Locating the pressure at which CdS (wurtzite) reaches a target lattice parameter a

Calculations with Stillinger-Weber in LAMMPS determine the pressure at which CdS (wurtzite) has a lattice parameter a of 4.106 Å, to within 0.004 Å. The available settings are limited to 0, 1, 2, 3 and 4 GPa.

Starting at 0 GPa, the calculation gives 4.126 Å. The result so far is too high, and pressure usually shortens the lattice parameters. This points to 1 GPa, which gives 4.104 Å. This is within tolerance. The search ends.